Task: among 13 point defects in crystals that contain cadmium, find one with a change in volume per atom of -1.406 %, within 0.200 %. I compute one candidate at a time, using HSE06 in the unnamed plane-wave code.

Known distances to the site's neighbours of the candidates, from earlier calculations:

```
candidate   crystal structure                      defect  mean distance to neighbours (Å)
CdSe                 wurtzite                    12.5% Zn                           2.5091
CdAg2SiS4              Pmn2_1  Sb-doped, cell of 32 atoms                           2.4833
ZnCd5Se2S4                 Cm  Br-doped, cell of 24 atoms                           2.8576
CdTe                 wurtzite  Hg-doped, cell of 36 atoms                           2.8441
MgCd5S6                  P3m1  Se-doped, cell of 36 atoms                           2.6352
CdSiP2                  I-42d  Pd-doped, cell of 40 atoms                           2.3855
Zn4CdTe4Se               Imm2  Ag-doped, cell of 50 atoms                           2.7158
CdO                 rock salt   S-doped, cell of 32 atoms                           2.5242
ZnCdSi2P4                 I-4  Au-doped, cell of 40 atoms                           2.4333
Zn3Cd2Se4S                R3m  Ga-doped, cell of 40 atoms                           2.4302
InCdAgSe3                  Cm  Al-doped, cell of 36 atoms                           2.4356
CdCu2GeS4              Pmn2_1  Br-doped, cell of 32 atoms                           2.6582
In4CdP4S                  R3m  Ge-doped, cell of 40 atoms                           2.4424
```

Among point defects in crystals that contain cadmium, a larger distance to the site's neighbours has mostly gone with a larger change in volume per atom in earlier results. This guides my choice.

First candidate: Se-doped MgCd5S6. Result: 0.724 %. Too high. Moving to a smaller distance to the site's neighbours, the next choice is Ge-doped In4CdP4S (2.4424 Å), which yields -0.474 %. That is above the target. Next is Pd-doped CdSiP2, with a smaller distance to the site's neighbours of 2.3855 Å. Result: -1.545 %. This crystal fits, which ends the search.